For B2SbAs (P-4m2) I looked for the pressure that gives a lattice parameter c of 5.03 Å, accepting a deviation of up to 0.01 Å. The calculations were done with PBEsol in VASP. I can run the calculation at 0, 4, 8 and 12 GPa and at no other setting.

At 8 GPa the result is 4.93 Å.

The value so far is too low. Since pressure usually shortens the lattice parameters, I moved to 0 GPa, which gave 5.03 Å. That is within tolerance, so I stopped there.